Aim: among 12 crystals of space group I-4, find one with a minimum direct gap of 4.852 eV, within 0.200 eV. Candidates are calculated one by one with PBE in VASP. All structures had been relaxed with PBEsol prior to the calculations. Each candidate's mean atomic mass is already available:

| candidate | mean atomic mass (u) |
|---|---|
| YTlGe2N4 | 61.82 |
| Hf5SiN8 | 73.76 |
| Zr2HfSnSe8 | 92.62 |
| CsSb4F13 | 48.16 |
| ZnGa2Se4 | 74.39 |
| Si4GeC5 | 24.50 |
| Ag2GePbSe4 | 101.43 |
| BPO4 | 17.63 |
| ZrHf2TiO8 | 52.01 |
| Zr2HfSnO8 | 50.64 |
| Zn4SiSnO8 | 38.31 |
| Li2GePbSe4 | 76.20 |

For crystals of space group I-4, mean atomic mass and minimum direct gap have mostly moved in opposite directions in earlier results: a higher mean atomic mass, a smaller minimum direct gap. Candidates are picked accordingly.

1. First run on Zr2HfSnSe8: 0.638 eV.
2. A lower mean atomic mass should raise the result. Candidate CsSb4F13 (48.16 u) gives 4.824 eV.

That matches the target within tolerance. The search ends with this crystal.